A transverse speed of sound of 5.947 km/s, to within 0.200 km/s, is sought among 16 crystals of three elements. One candidate at a time is calculated with PET-OMat-S in UPET 0.3.1. For each candidate, the volume per atom from earlier calculations is given in the table below.

```
candidate,volume per atom (Å³)
LiNi3C (Pm-3m),10.46
Si4SnC5 (I-4),11.47
SrHfN2 (R-3m),14.43
Al5As4P (R3m),22.99
Hf2NCl (P-6m2),14.87
CoCuAg (P3m1),13.64
Ti2VC3 (Immm),9.76
ZrNb3Si4 (Pm),16.07
CuAuSn2 (Imm2),21.71
ZrNbZn2 (Amm2),17.72
In5As2N3 (I-4m2),20.79
Si4GeSn3 (P2),26.19
Nb2VRe (P2/m),16.16
Mg3CdO4 (P3m1),13.37
Hf5Ti3C4 (P3m1),14.95
Co3RuSi8 (C2/m),13.57
```

The choice is guided by earlier results for crystals of three elements, in which the transverse speed of sound is mostly lower where the volume per atom is larger. For Nb2VRe, the first candidate, a transverse speed of sound of 2.445 km/s is calculated. Since the result is too low, a smaller volume per atom is required. The candidate Ti2VC3 (9.76 Å³) gives 5.925 km/s. This is the crystal that was sought, and the search ends after two runs.